The biaxial strain in the (001) plane needed for a given mean nearest-neighbour distance of TaW6 (I4/mmm)

The aim is a mean nearest-neighbour distance of 2.759 Å for TaW6 (I4/mmm), within 0.002 Å, by changing the biaxial strain in the (001) plane. Each setting was calculated with EAM, using LAMMPS 22 Jul 2025. One thing to be aware of is that the setting cannot be varied freely. Runs are possible at -1.5, -0.75, 0, +0.75 and +1.5 % and at no other values.

A first run at +1.5 % gives 2.767 Å.

The current result is too high, and stretching a crystal usually moves its atoms apart. Putting those two together, the next setting to try was +0.75 %. It gave 2.758 Å.

That is close enough to 2.759 Å, so no further runs were needed.

To hit 2.759 Å exactly, interpolation between the runs suggests a setting near +0.833 %.